Task: find which of 8 crystals that contain cobalt has a minimum direct gap of 1.5 eV, within 0.1 eV. The minimum direct gap is calculated for one candidate at a time, with LAK in VASP 6.6.1. The table lists the mean nearest-neighbour distance for each candidate, from earlier calculations.

| candidate | structure | mean nearest-neighbour distance (Å) |
|---|---|---|
| TiCoSb | half-Heusler | 2.5647 |
| LiCoO2 | R-3m | 1.9824 |
| NaCoO2 | R-3m | 2.0490 |
| CoAgO2 | R-3m | 2.1128 |
| CoSb3 | Im-3 | 2.5808 |
| Zr4CoIr3Sb4 | P-43m | 2.7113 |
| Ti4CoIr3Sb4 | P-43m | 2.6148 |
| Hf4CoIr3Sb4 | P-43m | 2.6886 |

Earlier results for crystals that contain cobalt show that a larger mean nearest-neighbour distance mostly goes with a smaller minimum direct gap. This guides the choice.

We start with LiCoO2. Result: 2.3 eV.

Above target. Next candidate: TiCoSb, whose mean nearest-neighbour distance is larger at 2.5647 Å. Result: 1.9 eV.

Too high, so we look for a larger mean nearest-neighbour distance. Zr4CoIr3Sb4 has 2.7113 Å. It gives 1.5 eV.

This is the crystal that was looked for. The search ends after three runs.